The search covers 12 crystals of three elements, looking for a minimum direct gap of 1.72 eV within 0.04 eV, and each candidate is calculated individually with LDA in FLEUR. Before these calculations, all structures had been relaxed with HSE06+D3.

The mean atomic mass, known beforehand for all candidates, is given in the table below.

```
candidate          mean atomic mass (u)
ScSiTe3 (P-31m)                      91
Bi2Te2Se (R-3m)                     150
Bi4As2Se3 (P-3m1)                   136
Cu2SnCl6 (R-3)                       51
Bi4P2Se3 (P-3m1)                    126
ZrCu2Cl6 (R-3)                       48
As2Te2Se (R-3m)                      97
Cu2GeCl6 (R-3)                       46
InBiS3 (R3m)                         84
La2Te2S (R-3m)                      113
Zr3SeS5 (R3)                         57
PdPt3S8 (R-3m)                       79
```

The choice of candidates is guided by earlier results for crystals of three elements, in which a higher mean atomic mass has mostly gone together with a smaller minimum direct gap.

The first candidate is La2Te2S, and its minimum direct gap comes out at 1.17 eV. The result is too low, so a crystal whose mean atomic mass is lower comes next. That is InBiS3 (84 u), which gives 1.21 eV. As the result lies below the target, the search continues with ZrCu2Cl6, where the mean atomic mass is lower at 48 u, and obtains 1.71 eV. This is the crystal we were looking for, so the search stops here.